Search among crystals that contain niobium for a target formation energy

To identify a crystal with a formation energy of −0.44 eV/atom (tolerance 0.08 eV/atom) among 9 crystals that contain niobium, candidates were calculated sequentially with PBE in GPAW. Candidates and their known mean atomic masses:

```
candidate	mean atomic mass (u)
ZrHfNbNiSi4 (P1)	66.7
Nb2Se5 (Cmmm)	83.0
NbCu (R-3m)	78.2
TaNbC2 (Ama2)	74.5
Ti2TaNbAl4Ru8 (I4/mmm)	80.4
TaNb5C5 (Cm)	64.1
NbSbO4 (Pnna)	46.4
TaNbMn2Ru4 (R-3m)	98.5
Ti2NbVO8 (C222)	30.6
```

The selection uses a trend from earlier results for crystals that contain niobium: where the mean atomic mass is higher, the formation energy is mostly higher.

For Ti2TaNbAl4Ru8, the first candidate, the calculated formation energy is −0.71 eV/atom.

Since the value is below the target, Nb2Se5 is chosen next for its higher mean atomic mass of 83.0 u. It yields −0.40 eV/atom.

Result: Nb2Se5, with −0.40 eV/atom. The target of −0.44 eV/atom is met after two runs.